**Adjustment of shear strain between [110] and [001] to reach a target minimum optical phonon frequency in Mg2FeH6 (Fm-3m)**

For Mg2FeH6 (Fm-3m), the shear strain between [110] and [001] is sought at which the minimum optical phonon frequency equals 209.7 cm⁻¹ within a tolerance of 2.0 cm⁻¹. The minimum optical phonon frequency is calculated with PBEsol using VASP. Calculations are available only at 0, +2.25, +4.5 and +6.75 %.

Starting at 0 %, the calculation gives 222.1 cm⁻¹. A value that is too high at the very edge of the range leaves only one direction open. Accordingly, +2.25 % is tried next, with a result of 210.4 cm⁻¹. The value is thus close enough to the target of 209.7 cm⁻¹, and the search concludes.